**Adjusting biaxial strain in its plane to reach a set minimum direct gap for Mo2Se3S (single layer)**

Task: find the biaxial strain in its plane at which the minimum direct gap of Mo2Se3S (single layer) reaches 1.54 eV, within 0.01 eV. Calculations use PBE in FLEUR. The crystal structures were relaxed with PBEsol beforehand. No settings other than 0, +0.75, +1.5 and +2.25 % can be run.

A first run at 0 % gives a value of 1.60 eV.

With +0.75 %, the next run gives 1.54 eV. This follows from the first run, which used the outermost setting and returned a value that was too high, so only one side of the range was left to search.

That meets the target of 1.54 eV within the set tolerance, so no further runs are needed.